# Selecting among crystals of space group Pm-3m by mean nearest-neighbour distance

This memo describes a search among 10 crystals of space group Pm-3m for a crystal whose mean nearest-neighbour distance is 2.1911 Å, within 0.0300 Å. Each candidate is calculated in turn with LDA in SIESTA.

For each candidate, the mean atomic mass is already known and is given in the following table.

```
candidate,mean atomic mass (u)
Li12Bi3Sb,52.0
Mg3ZnO4,25.3
Mg3CdO4,31.2
Mg3PH3,15.3
Hf3InN4,88.3
ScSn3As4,87.6
Ba3PbO,127.0
Zr3HfN4,63.5
Sr3PbO,97.2
Ca3PbO,68.7
```

Among crystals of space group Pm-3m, a higher mean atomic mass has mostly gone together with a larger mean nearest-neighbour distance in earlier results, and the search uses this to choose the next candidate.

1. First, Ba3PbO is calculated, giving 2.9044 Å.
2. That is too high. A candidate with a lower mean atomic mass is needed, so Li12Bi3Sb (52.0 u) comes next and gives 2.8135 Å.
3. The result is above the target. We therefore move to a crystal with a lower mean atomic mass, namely Mg3ZnO4 (25.3 u), which gives 2.0961 Å.
4. A linear estimate from the last two results places the target near a mean atomic mass of 28.8 u. The closest remaining candidate is Mg3CdO4 (31.2 u), which gives 2.1819 Å.

With this result, the search for a crystal near 2.1911 Å is complete.